Which of 15 crystals of space group P4/mmm has a formation energy of -1.284 eV/atom within 0.100 eV/atom? Candidates are calculated one after the other with MACE-MPA-0 in MACE 0.3.16. Values of mean nearest-neighbour distance for each candidate, from earlier calculations, are listed below.

```
candidate   mean nearest-neighbour distance (Å)
CoIrSi4                                  2.3575
CdFeCo2                                  2.5290
Ca2ScNbO6                                2.1306
ZrHfGe2O6                                2.1974
Ba2LaTi3O8                               2.1606
Na2BrCl                                  3.1133
Al2CuRh3                                 2.5642
TiCdPd2                                  2.7487
Ti2GaCuSe6                               2.6494
LaYTi2O6                                 2.1242
LaYAl2O6                                 2.0360
BaRuSO2                                  2.3246
NbVN2                                    2.1439
Hf2Co4SiGe                               2.5248
Fe9CoPd2                                 2.5174
```

In earlier results for crystals of space group P4/mmm, mean nearest-neighbour distance and formation energy mostly increase together. Candidates are chosen accordingly.

The search starts with CoIrSi4, which gives -0.485 eV/atom. Since the value is above the target, Ba2LaTi3O8 is chosen next for its smaller mean nearest-neighbour distance of 2.1606 Å. It yields -3.162 eV/atom. From a straight line through the two most recent results, the target lies at a mean nearest-neighbour distance of about 2.2987 Å. The next run is therefore BaRuSO2 (mean nearest-neighbour distance 2.3246 Å), giving -1.277 eV/atom. The crystal therefore matches the target, and no further candidates are needed.